At which pressure does the volume per atom of BP (wurtzite) come to 11.14 Å³, within 0.04 Å³? Calculations with PET-OMat-S+D3(BJ) in UPET give the answer. Calculations are available only at the following settings: 0, 1.5, 3 and 6 GPa.

The first run, at 1.5 GPa, gives 11.34 Å³. The value so far is too high. Since pressure lowers the volume per atom, the next run moves to 3 GPa, which gives 11.25 Å³.

A straight line through the two latest points meets the target at roughly 4.8 GPa, so the next run is at the nearest available setting, 6 GPa. It yields 11.07 Å³. Neither 3 GPa nor 6 GPa, which are adjacent settings, gives a result within the tolerance, although 11.14 Å³ falls between their results. Of the two, 6 GPa is closer, with 11.07 Å³. A linear estimate places the crossing at about 4.8 GPa.